This section determines the share of Sn replaced by Ge at which the density of Sn4AsS2Cl (Pm) equals 5.2 g/cm³ to within 0.1 g/cm³, using rev-vdW-DF2 calculations in Quantum ESPRESSO 7.5. Calculations can be carried out only at 0, 25, 50, 75 and 100 %.

Starting at 100 %, the calculation returns 4.3 g/cm³. The search began at an extreme of the available settings. The value obtained there was too low, which leaves only settings on one side. Of these, 50 % is taken next and gives 4.8 g/cm³. Linear estimation from the last two results places the target near 10 %. The closest setting available is 0 %, where the value is 5.2 g/cm³. With this result inside the tolerance, the search ends.